Using PBE in VASP, I calculated the density of states near the Fermi level for one candidate at a time, to find which of 8 films that contain molybdenum reaches 0.552 states/eV per atom within 0.030 states/eV per atom. As a starting point, here are the mean nearest-neighbour distances of the candidates from earlier calculations.

```
candidate      crystal structure                     film  mean nearest-neighbour distance (Å)
TiMo4(010)                  Fmmm                    4.5 Å                               2.5633
AgMo4(010)                  Fmmm                    6.6 Å                               2.6588
Al4RuMo(100)                Cmmm                    4.5 Å                               2.6089
W7Mo2(001)                     –  14 Å, Mo at the surface                               2.7052
IrMoO5(010)                 Amm2                    7.9 Å                               1.8772
HfMoN2(11-20)              P-6m2                    7.4 Å                               2.1191
NbMoAs2(010)              P2_1/m                    5.2 Å                               2.4920
TiMo(100)                   Cmmm                    6.4 Å                               2.5860
```

To choose the next candidate, I relied on earlier results for films that contain molybdenum: those with a larger mean nearest-neighbour distance mostly show a higher density of states near the Fermi level.

I began with TiMo(100), whose density of states near the Fermi level came out as 1.521 states/eV per atom.

The result being too high, the next candidate was IrMoO5(010), which has a smaller mean nearest-neighbour distance (1.8772 Å). It gave 0.334 states/eV per atom.

Since this falls short of the target, I turned to a crystal with a larger mean nearest-neighbour distance, namely HfMoN2(11-20) (2.1191 Å), and obtained 0.561 states/eV per atom.

This crystal is therefore the one sought, found after three runs.